Among 13 crystals of two elements, which one reaches a maximum zone-centre phonon frequency without LO shift of 472 cm⁻¹, within 20 cm⁻¹? Candidates are calculated one by one with LDA in SIESTA 5.4.2.

The mean atomic mass is already known for every candidate, as listed below.

| candidate | structure | mean atomic mass (u) |
|---|---|---|
| SnS2 | CdI2 type | 60.94 |
| In3Sn2 | Fmmm | 116.38 |
| Al2Ru | Fddd | 51.68 |
| PtRu3 | P-6m2 | 124.57 |
| InSe | P-6m2 | 96.90 |
| ZnSe | zinc blende | 72.18 |
| Au3Pt | Cu3Au type | 196.50 |
| Ta2N | CdI2 type | 125.30 |
| Zr3C | P6_322 | 71.42 |
| Bi2Se3 | R-3m | 130.97 |
| HfN | rock salt | 96.25 |
| CoO | P4_2/mmc | 37.47 |
| PdP2 | C2/c | 56.12 |

Among crystals of two elements, a higher mean atomic mass mostly goes with a lower maximum zone-centre phonon frequency without LO shift, at least in earlier results. That is a useful guide here. I began with Bi2Se3 and got a maximum zone-centre phonon frequency without LO shift of 183 cm⁻¹. Since the result is below the target, I picked SnS2, with a lower mean atomic mass of 60.94 u, and got 334 cm⁻¹. The value falls short, so the choice falls on CoO, which has a lower mean atomic mass of 37.47 u. It gives 642 cm⁻¹. A straight line through the last two results puts the target at a mean atomic mass of about 50.42 u. Of those left, Al2Ru comes nearest (51.68 u), and it gives 481 cm⁻¹. Close enough: this is the crystal that was wanted.